For InCl (Cmcm), the minimum direct gap depends on the thickness of a film with (001) faces. The aim is a minimum direct gap of 2.29 eV, within 0.02 eV. We calculate it with r2SCAN in VASP 6.6.1. Runs are possible at 6.7, 9, 11.2 and 13.4 Å, and at no other setting.

At 13.4 Å, the starting point, the value is 2.00 eV. The value from the first run is too low. That run used the outermost setting, so nothing lies further in that direction. We therefore turn to 11.2 Å, and obtain 2.13 eV. The step was in the right direction but too small. The next setting is 6.7 Å. There the value is 2.41 eV. The results at 6.7 Å and 11.2 Å bracket the target. We choose 9 Å, which lies between them. The value is 2.30 eV. The target of 2.29 eV is thus met. The search required four runs.

The following table summarises the runs. The order is that in which they were carried out.

```
thickness (Å)  minimum direct gap (eV)
13.4                              2.00
11.2                              2.13
6.7                               2.41
9                                 2.30
```